# Search of crystals of space group C2/m for a set value of minimum direct gap

Which of 10 crystals of space group C2/m has a minimum direct gap of 1.49 eV, within 0.10 eV? To answer this, the minimum direct gap is calculated for one candidate at a time with HSE06 in VASP. All crystal structures were relaxed beforehand with r2SCAN+rVV10.

The search is guided by the mean atomic mass, known for all candidates and given below.

```
candidate   mean atomic mass (u)
HfPtSe4                      115
GaB2N3                        22
NiPS3                         37
PdGeS3                        55
PdGeO3                        45
MnPS3                         36
PtSnSe4                      105
Bi4Sb2Te8S                   142
PdGeTe3                      112
AlB2N3                        15
```

Among crystals of space group C2/m, a higher mean atomic mass has mostly gone with a smaller minimum direct gap in earlier results, and the choice of candidates is guided by this.

The first calculation, for AlB2N3, yields 4.44 eV.

The result is above the target, which points to a crystal with a higher mean atomic mass. HfPtSe4, whose mean atomic mass is 115 u, gives 1.18 eV.

A straight line through the last two results puts the target at a mean atomic mass of about 105 u. Of the candidates left, PtSnSe4 comes closest (105 u), and it gives 1.55 eV.

This crystal matches the target within the tolerance and is the one sought.